Selection of a crystal with a chosen volume per atom from crystals that contain palladium

Candidates from a set of 12 crystals that contain palladium are calculated in turn, with PBE in VASP, until one has a volume per atom within 0.3 Å³ of 20.4 Å³.

For all candidates, the mean atomic mass is known in advance. The values are as follows.

```
candidate	mean atomic mass (u)
Fe2Pd3Pt3 (P-4m2)	127.0
Zr2Co3Pd3 (P6_3/mmc)	84.8
ZrPdSn (half-Heusler)	105.5
MnCoPd (P3m1)	73.4
MnFePd (Cm)	72.4
Cu2PdSn (P-6m2)	88.1
Al3CuPd3Pt (P4mm)	82.4
SrPdPt (Imma)	129.7
PdPtF8 (C2)	45.3
Rb4PdPtF12 (R-3m)	48.4
NiPdGe2 (Pmc2_1)	77.6
CoPdF4 (Cmmm)	40.2
```

Earlier results for crystals that contain palladium show that those with a higher mean atomic mass mostly have a larger volume per atom. This guides the choice.

Starting with MnFePd, the result is 13.2 Å³. The result falls short of the target. The next candidate should have a higher mean atomic mass, and SrPdPt, at 129.7 u, is chosen. It yields 20.6 Å³. The search is complete. This crystal is the one that was looked for.